Using PET-MAD-S 1.6 in UPET, the surface energy is calculated for candidates from a set of 12 films with (111) faces, one after another, until one reaches 0.92 J/m² within 0.06 J/m². Earlier calculations give the mean nearest-neighbour distance of each candidate, as listed in the following table.

| candidate | crystal structure | film | mean nearest-neighbour distance (Å) |
|---|---|---|---|
| HfIr3(111) | Cu3Au type | 9.2 Å | 2.710 |
| InPd3(111) | Cu3Au type | 6.8 Å | 2.791 |
| Al(111) | fcc | 4.7 Å | 2.824 |
| Cs2SnI6(111) | Fm-3m | 20.0 Å | 3.149 |
| Ac3La(111) | Cu3Au type | 6.3 Å | 3.656 |
| ScIn3(111) | Cu3Au type | 5.1 Å | 3.034 |
| Ag2O(111) | Pn-3m | 10.9 Å | 2.058 |
| Au3Pd(111) | Cu3Au type | 4.7 Å | 2.833 |
| Pt3Rh(111) | Cu3Au type | 9.0 Å | 2.721 |
| InAg3(111) | Cu3Au type | 4.9 Å | 2.961 |
| In(111) | bcc | 8.6 Å | 3.116 |
| Zr3Al(111) | Cu3Au type | 10.0 Å | 2.983 |

For films with (111) faces, earlier results show a general trend: where the mean nearest-neighbour distance is larger, the surface energy is mostly lower. This trend guides the choice. The first calculation is made for In(111) and yields 0.35 J/m². Since the result is below the target, a crystal with a smaller mean nearest-neighbour distance is chosen next. This is Al(111), whose mean nearest-neighbour distance is 2.824 Å, and its result is 0.89 J/m². That result is within the tolerance, so this is the crystal that was sought.